The question here is which pressure brings the Fermi velocity of BaHg (CsCl type) to 6.93 ×10⁵ m/s, within 0.02 ×10⁵ m/s. We answer it with PBEsol calculations in VASP 6.6.1. Runs are possible at 0, 0.5, 1 and 1.5 GPa, and at no other settings.

To begin with, a run at 0 GPa gives 6.88 ×10⁵ m/s. The opening run sat at one end of the range of settings, and its value was too low. With only one direction left to explore, we move to 1 GPa, which produces 7.04 ×10⁵ m/s. Drawing a straight line through the last two results puts the target near 0.31 GPa. We take 0.5 GPa, the closest setting on offer, and get 6.96 ×10⁵ m/s. The target of 6.93 ×10⁵ m/s turns out to lie in a gap between two neighbouring settings, 0 GPa and 0.5 GPa. Neither result is within the tolerance, so no setting qualifies. The closer one is 0.5 GPa, with 6.96 ×10⁵ m/s, and a straight-line estimate between them places the target at about 0.31 GPa.